Here I determine, with PBEsol calculations in GPAW 26.7.0, the biaxial strain in the (010) plane at which PtMo (Pmma) has a mean nearest-neighbour distance of 2.698 Å within 0.002 Å. My calculations cover 0, +0.75, +1.5 and +2.25 % and nothing else.

The first run, at 0 %, gives 2.720 Å. At the extreme setting used first, the computed value is too high. The remaining settings lie on a single side, and +0.75 % is taken next. It gives 2.708 Å. From a straight line through the last two points, the target should lie at about +1.38 %. The closest setting I can use is +1.5 %, and it gives 2.698 Å. It meets the target of 2.698 Å within the tolerance, so I made no further runs.

Here is the complete set of runs, in the sequence in which I performed them.

\begin{tabular}{lr}
\hline
strain (\%) & mean nearest-neighbour distance (Å) \\
\hline
0 & 2.720 \\
0.75 & 2.708 \\
1.5 & 2.698 \\
\hline
\end{tabular}